# Finding the share of Bi replaced by Ga at which AlBi3O6 (R3) reaches a wanted mean nearest-neighbour distance

Problem: at which share of Bi replaced by Ga does the mean nearest-neighbour distance of AlBi3O6 (R3) reach 2.005 Å, within 0.007 Å? I answer this with PBE calculations in VASP 6.6.1. The settings available to me are 0, 33.3, 83.3 and 100 %, and nothing in between.

I start at 100 %, which gives 1.926 Å. Starting from the extreme setting gave a value that is too low, so I move inward to 33.3 %. The result is 2.008 Å. The result lies within the tolerance, and I end the search.